The target here is a lattice parameter b of 11.12 Å for YNbO4 (C2/c), accepted within 0.01 Å. Runs at different values of the share of O replaced by N are calculated with PET-OMat-S in UPET until one meets it. No run can be made at settings other than 0, 3.12, 6.25 and 12.5 %.

A first run is made at 3.12 %. It gives 11.15 Å. This is above the target, and a single run does not show which way to move, so a second run is made at 0 %. It gives 11.12 Å. This value matches 11.12 Å within the tolerance, which ends the search.